Si3Ge (Fmm2): finding the strain along [100] under uniaxial stress that gives a wanted volume per atom

At what strain along [100] under uniaxial stress does the volume per atom of Si3Ge (Fmm2) reach 22.119 Å³, within 0.020 Å³? Calculations with r2SCAN in VASP 6.6.1 were used to find out. Bear in mind that we can only look at -1, 0, +1 and +2 %, since those are the settings for which runs can be done here.

A first calculation at -1 % yields 21.722 Å³.

The value so far is too low. Since stretching a crystal usually gives it more volume, the next setting to try is 0 %, which gives 21.848 Å³.

A straight-line estimate through the last two runs lands at about +2.2 %. Since +2 % is the nearest available setting, that was run next, giving 22.105 Å³.

The run at +2 % gives 22.105 Å³, which lies within tolerance of the target, so the search stops after three runs.